Among 12 crystals of two elements, we search for one with a minimum direct gap of 8.686 eV within 0.100 eV. Candidates are computed one by one using LDA in CP2K. Geometry relaxation had been carried out with PBE before these calculations.

The mean atomic mass of each candidate is already known and listed below.

| candidate | structure | mean atomic mass (u) |
|---|---|---|
| BN | zinc blende | 12 |
| ZnO | wurtzite | 41 |
| GeO2 | Cc | 35 |
| Ga2O3 | C2/m | 37 |
| CdS | P6_3mc | 72 |
| In2O3 | Ia-3 | 56 |
| Y2O3 | Ia-3 | 45 |
| ZnS | R3m | 49 |
| Y2O3 | P-3m1 | 45 |
| ZrO2 | P2_1/c | 41 |
| TiO2 | Pnma | 27 |
| Si3N4 | P6_3/m | 20 |

Guided by earlier results for crystals of two elements, in which a higher mean atomic mass mostly accompanies a smaller minimum direct gap, the search picks candidates accordingly.

1. The first candidate, CdS, gives a minimum direct gap of 0.725 eV.
2. A lower mean atomic mass is needed, and BN (12 u) is calculated next, returning 8.663 eV.

This crystal is the one sought, and the search ends after two runs.